# The biaxial strain in the (0001) plane required for a given Drude plasma energy of TiB2 (P6/mmm)

The question considered here is at which biaxial strain in the (0001) plane the Drude plasma energy of TiB2 (P6/mmm) reaches 3.97 eV, to within 0.02 eV. It is answered by calculations with PBEsol in the unnamed plane-wave code. It should be understood that results can be obtained solely at -4.5, -3, -1.5 and 0 %.

The search begins at -4.5 %, where the value obtained is 4.06 eV. The search began at a setting at the edge of the range, where the value proved too high. This leaves settings on a single side, of which -3 % comes next. Its result is 3.97 eV. This value lies within the tolerance, so no further runs are needed.